For AlGaIn2P4 (Cm), the question is which biaxial strain in the (001) plane brings the maximum zone-centre phonon frequency without LO shift to 455.4 cm⁻¹, within 1.0 cm⁻¹. This is answered by calculations with r2SCAN in the unnamed plane-wave code. Runs are limited to -3, -2, -1 and 0 %, and no intermediate settings are available.

Starting at 0 %, we obtain 428.5 cm⁻¹.

At the extreme setting used first, the value was too low. Settings on one side are therefore the only ones left, and -2 % was tried next. It gave 445.8 cm⁻¹.

The last two results define a straight line that meets the target at about -3.1 %. At -3 %, the nearest setting available, the value is 455.2 cm⁻¹.

With this, the target of 455.4 cm⁻¹ is met within the tolerance, and the search stops here.